Which strain along [1-100] under uniaxial stress yields a uniaxial stress of 0.6 GPa (within 0.1 GPa) for CaMg2Bi2 (P-3m1)? We answer with PBEsol calculations in VASP. The set of possible settings consists of -1, -0.5, +0.5 and +1 % and nothing in between.

A first run at +0.5 % returns 0.3 GPa. The current result is too low. We use the fact that more stretching needs more tensile stress and choose +1 % as the next setting. This run gives 0.6 GPa. This matches the target 0.6 GPa within the tolerance, so no further run is needed. The search uses two runs.